The aim of this numerical experiment is to find the biaxial strain in the (010) plane at which the volume per atom of Sc2ZrAs2Se2 (Pmmm) reaches 24.57 Å³, within 0.09 Å³, using PET-OMat-S calculations in UPET 0.3.1. Within the present set of calculations, the setting can take only the values 0, +1.5, +3 and +4.5 %, and values in between are not accessible.

A first calculation at 0 % gives a value of 22.83 Å³. As the current result is too low and stretching a crystal usually gives it more volume, the search continues on the side this indicates, with +3 %. That run gives 23.97 Å³. Fitting a straight line to the last two results suggests a setting of about +4.6 %. The run at +4.5 %, which is closest to this estimate, gives 24.57 Å³. The result therefore agrees with the target of 24.57 Å³ within the tolerance, and no further runs are needed.